This section identifies which of 8 crystals of space group P6_3mc has a minimum direct gap of 3.15 eV, within 0.07 eV. We calculated candidates one by one with r2SCAN+D3(BJ) in VASP 6.6.1. Structural relaxation had been done with PBEsol before these calculations.

The table gives the mean atomic mass, known beforehand for all candidates.

| candidate | mean atomic mass (u) |
|---|---|
| ZnHgSe2 | 106 |
| CdTe | 120 |
| ZnTe | 96 |
| ZnS | 49 |
| SiGeO4 | 27 |
| MgTe | 76 |
| NaSnN | 52 |
| AlGa2N3 | 35 |

Among crystals of space group P6_3mc, a higher mean atomic mass mostly goes with a smaller minimum direct gap, according to earlier results. This trend guided the search. SiGeO4 was calculated first. It gives 4.77 eV. The result exceeds the target. MgTe, with its higher mean atomic mass of 76 u, gives 3.18 eV. The result is within the tolerance, so the search ends with this crystal after two runs.